The question here is which pressure brings the lattice parameter b of Cd3Hg3Te5S (Pmmm) to 5.877 Å, within 0.010 Å. We answer it with r2SCAN calculations in the unnamed code. Runs are possible at 0, 1.5, 3 and 6 GPa, and at no other settings.

We start at 0 GPa and get 6.079 Å.
Physics gives a clear hint here, since pressure usually shortens the lattice parameters. As the value so far is too high, the next step is 1.5 GPa, which yields 6.019 Å.
A linear estimate from the last two runs points to about 5.1 GPa. The nearest setting we can use is 6 GPa, and it gives 5.883 Å.
With this result inside the tolerance, the search is complete after three runs.